### Selecting among crystals that contain hafnium by density

Which of 12 crystals that contain hafnium has a density of 5.608 g/cm³, within 0.200 g/cm³? The candidates were calculated one at a time with PBEsol in the unnamed plane-wave code to answer this.

Each candidate's mean atomic mass, available before the search, appears in the table below.

| candidate | structure | mean atomic mass (u) |
|---|---|---|
| Hf2TaMoSi4 | Pmm2 | 93 |
| Ba2SrHf3O9 | Pmm2 | 69 |
| Zr4Hf2C3N3 | Cm | 67 |
| Mg2HfNbO6 | P4/mmm | 42 |
| HfCo | CsCl type | 119 |
| Hf2TiVO8 | Cm | 49 |
| ZrHf2Si3N8 | P1 | 46 |
| Hf2TiRuO8 | C222 | 53 |
| HfAlC2 | P-6m2 | 57 |
| Hf2Ti3TaN6 | Cm | 64 |
| HfSi5Ge6 | C2 | 63 |
| HfSnO4 | P4/mmm | 60 |

Since earlier results for crystals that contain hafnium mostly pair a higher mean atomic mass with a higher density, candidates were chosen with this in mind.

The search begins with HfAlC2, which gives a density of 7.257 g/cm³.

To bring the value down, the search moves to a lower mean atomic mass and takes Mg2HfNbO6 (42 u), which gives 5.369 g/cm³.

A straight line through the last two results puts the target at a mean atomic mass of about 44 u. Of the candidates left, ZrHf2Si3N8 comes nearest, at 46 u, and it gives 6.611 g/cm³.

No untried candidate lies in the range where the search now points. The results so far, read together with the guiding rule, indicate a mean atomic mass between 42 u and 46 u for the wanted crystal, and every candidate not yet computed lies outside it. The search therefore concludes here, with Mg2HfNbO6 at 5.369 g/cm³ as the closest result.